The aim of this numerical experiment is to find, among 8 films that contain molybdenum, one whose surface energy is 3.594 J/m² within 0.040 J/m². The surface energy is calculated with LDA in VASP, one candidate at a time.

The table below gives, for each candidate, the mean nearest-neighbour distance obtained in earlier calculations.

```
candidate       crystal structure    film  mean nearest-neighbour distance (Å)
MoN(11-20)               P6_3/mmc   7.1 Å                                2.078
W2MoSi5Ge(010)               Fmm2  13.6 Å                                2.533
TaWMo(100)                   Fmm2   7.9 Å                                2.594
W3Mo(010)                    Cmmm   6.7 Å                                2.658
CaMoS2Cl(100)               I-4m2   7.6 Å                                2.406
IrMo(11-20)               WC type   6.8 Å                                2.595
WMoSi4(100)                  C2/m   7.8 Å                                2.518
W2Mo(10-10)                 P-3m1  11.5 Å                                2.611
```

Since earlier results for films that contain molybdenum show a higher surface energy mostly accompanying a larger mean nearest-neighbour distance, this relation serves as a guide in the search.

For CaMoS2Cl(100), with which the search opens, the result is 0.398 J/m². Because the last result is too low, we move to W3Mo(010), whose mean nearest-neighbour distance of 2.658 Å is larger. The calculation yields 3.615 J/m². With this value inside the tolerance, the crystal sought has been found, and the search ends after two runs.